**Films that contain strontium: locating a target ionisation energy**

This entry seeks, among 15 films that contain strontium, one with an ionisation energy of 6.32 eV, within 0.20 eV. The ionisation energy is calculated for one candidate at a time with PBE in CP2K. Relaxed structures served as input, obtained beforehand with PBEsol. Known values of the band gap from earlier calculations are collected for all candidates here.

| candidate | crystal structure | film | band gap (eV) |
|---|---|---|---|
| SrTiO3(100) | I4/mcm | 5.5 Å | 3.182 |
| SrAs2O6(11-20) | P-31m | 9.8 Å | 2.547 |
| SrCuSb(11-20) | P6_3/mmc | 6.7 Å | 0.305 |
| SrCaAl4Si4(11-20) | – | 8 Å, Sr at the surface | 0.355 |
| SrCa3O4(11-20) | R-3m | 3.4 Å | 2.350 |
| BaSrSnO4(001) | – | 13 Å, Sr at the surface | 2.496 |
| SrBrF(100) | P4/nmm | 4.2 Å | 4.891 |
| BaSrI2F2(010) | P2_1/m | 4.6 Å | 4.461 |
| SrCaTi2O6(100) | I-42m | 5.4 Å | 3.277 |
| Sr2TiSnO6(100) | I4/m | 5.6 Å | 3.086 |
| SrZnCdAs2(11-20) | P3m1 | 4.3 Å | 1.122 |
| BaSrHgAs2(11-20) | P3m1 | 6.9 Å | 0.987 |
| BaSr2O3(10-10) | P-3m1 | 12.8 Å | 0.528 |
| Sr2Ca2SiGe(100) | Pmn2_1 | 9.8 Å | 0.255 |
| BaSr4O5(010) | Immm | 10.4 Å | 2.463 |

For films that contain strontium, earlier results show that the ionisation energy is mostly higher where the band gap is larger. This rule guides which candidate comes next.

A first calculation, for SrCaAl4Si4(11-20), yields 3.59 eV. Since the result falls short of the target, Sr2TiSnO6(100) follows, its band gap being larger at 3.086 eV. The result is 5.50 eV. Linear estimate: a band gap near 4.258 eV. The closest remaining candidate is BaSrI2F2(010), at 4.461 eV, with a result of 6.31 eV. This is the crystal the search was looking for, found after three runs.